Among 14 crystals that contain selenium, the aim is a volume per atom of 22.4 Å³ (tolerance 0.3 Å³). Candidates are calculated one by one using PBEsol in GPAW.

The table lists each candidate with its known mean atomic mass.

```
candidate      structure  mean atomic mass (u)
Hf3PbSe8            Cmmm                114.54
Cu6Te2Se3S          P3m1                 75.45
Cd2Sn2SeS3            Cm                 79.67
Zn2CdTe2Se         I-4m2                 96.22
Na5LiSe6           P-62m                 49.64
BaMoSe4           I4_1/a                 91.53
Hg4SeS3               Cm                122.19
Li2CrSe2           P-4m2                 44.76
LiTaSe3              R3c                 84.96
AgSbSe2             P3m1                 96.89
Ga2CdSe4             I-4                 81.11
Mn2TeSe             R-3m                 79.11
GaInSe2           P4/nbm                 85.62
Zn3Cd3Te2Se3S         Cm                 88.13
```

Among crystals that contain selenium, previous calculations indicate that those with a higher mean atomic mass tend to have a larger volume per atom. The search uses this trend.

We start with Mn2TeSe, which gives 20.4 Å³. Since the value lies below the target, we choose BaMoSe4, a crystal with a higher mean atomic mass (91.53 u). It returns 30.9 Å³. A straight line through the last two results puts the target at a mean atomic mass of about 81.48 u. Of the remaining candidates, Ga2CdSe4 comes nearest (81.11 u) and gives 25.3 Å³. Too high: the next candidate needs a lower mean atomic mass. Cd2Sn2SeS3, at 79.67 u, yields 22.4 Å³. After four runs, this crystal is identified as the one sought.